This section describes a search for the pressure that brings the minimum direct gap of Zr4GeO10 (I4/mmm) to 0.77 eV, within a tolerance of 0.01 eV. All runs used PBEsol in VASP 6.6.1. Only the settings 0, 4, 8, 12 and 16 GPa are accessible in these calculations.

We started at 0 GPa, which gives 0.55 eV. Because the first run was made at an extreme setting and its value came out too low, the search can move in one direction only. With 4 GPa, the result is 0.61 eV. A straight line through the last two runs reaches the target at about 14.7 GPa. The nearest available setting is 16 GPa, which gives 0.77 eV. The result falls within the tolerance, which completes the search after three runs.